Solution: choosing one of the crystals that contain cadmium by its maximum zone-centre phonon frequency without LO shift

Here I look among 11 crystals that contain cadmium for one with a maximum zone-centre phonon frequency without LO shift of 496.49 cm⁻¹ within 10.00 cm⁻¹, calculating each candidate in turn with MACE-MPA-0 in MACE.

Earlier calculations give the mean nearest-neighbour distance of each candidate, as listed below.

```
candidate     structure  mean nearest-neighbour distance (Å)
Cd2Sn2Te3Se      P4/mmm                                 3.04
Mg2ZnCdTe4           Pm                                 2.77
MgSc2Al2CdO8         Pm                                 1.96
Cd5TeSeS3          Imm2                                 2.63
CdPbSeS            P3m1                                 2.72
MgZnCd2S4          P3m1                                 2.45
CdRh2Pb3           Fmm2                                 2.88
MgCd5Se3S3           Pm                                 2.57
LiCdSn         P6_3/mmc                                 2.98
MgZn4CdSe6           C2                                 2.51
ZnCd2HgO4          P3m1                                 2.14
```

Earlier results for crystals that contain cadmium show that those with a larger mean nearest-neighbour distance mostly have a lower maximum zone-centre phonon frequency without LO shift. I use this to choose the next candidate.

1. I begin with LiCdSn and get a maximum zone-centre phonon frequency without LO shift of 229.09 cm⁻¹.
2. To bring the value up I need a smaller mean nearest-neighbour distance, so I calculate MgZnCd2S4 (2.45 Å) and find 340.30 cm⁻¹.
3. The result is below the target. Next I try ZnCd2HgO4, whose mean nearest-neighbour distance is smaller (2.14 Å), and obtain 496.94 cm⁻¹.

This crystal is the answer, and I need no further candidates.